## Finding the right shear strain between [110] and [001] for a chosen minimum direct gap in ZnTe (zinc blende)

The goal is a minimum direct gap of 1.42 eV for ZnTe (zinc blende), give or take 0.01 eV. The question is what shear strain between [110] and [001] gets there. We use r2SCAN+SOC calculations in VASP to find out. The crystal structures were relaxed beforehand with a different method, HSE06. Runs were possible at a fixed set of settings only. These were 0, +1.2, +2.4 and +3.6 %.

We start at 0 %. The result is 1.44 eV. The first run sat at one end of the range of settings, and its value was too high. That leaves only settings on one side. The next run uses +1.2 %. It gives 1.42 eV. The target is reached, and the search ends after two runs.